## Candidates among crystals that contain silicon for a wanted band gap

The question was which of these 11 crystals that contain silicon has a band gap of 6.667 eV, give or take 0.100 eV. I ran the candidates one by one with HSE06@PBE in GPAW. The structures were relaxed first, with PBE. These calculations used them as they were. These are the known mean atomic masses of the candidates:

| candidate | structure | mean atomic mass (u) |
|---|---|---|
| Hf3Si3N8 | Imm2 | 52 |
| MgSiAs2 | Pna2_1 | 51 |
| Cd2SiSnN4 | Pc | 53 |
| KNaSiAs2 | Ima2 | 48 |
| ZrSi2O6 | C222 | 27 |
| Si3GeSn2N8 | C2 | 36 |
| Zn2SiO4 | I-42d | 32 |
| Si2Ge | Imm2 | 43 |
| Si5Ge3 | Pm | 45 |
| SiSnC2 | I-42d | 43 |
| Sr6SiGeO2 | Pmma | 66 |

The choice follows a trend seen for crystals that contain silicon: where the mean atomic mass is higher, the band gap is mostly smaller.

MgSiAs2 came first, with a result of 2.019 eV. That falls short. A crystal with a lower mean atomic mass should help, so I ran ZrSi2O6, whose mean atomic mass is 27 u. It gave 6.732 eV. This one fits, so I stopped here.